At which biaxial strain in the (001) plane does the volume per atom of SnSb (rock salt) reach 29.70 Å³, within 0.06 Å³? This is answered with PBE+D3(BJ) calculations in CP2K. The accessible settings are limited to 0, +0.8, +1.6 and +2.4 %, and no intermediate values can be run.

A first run at +2.4 % yields 30.12 Å³.

Because stretching a crystal usually gives it more volume, a value that is too high indicates which side to search next. The choice is +1.6 %, giving 29.70 Å³. That result lies within the tolerance, so the search stops here after two runs.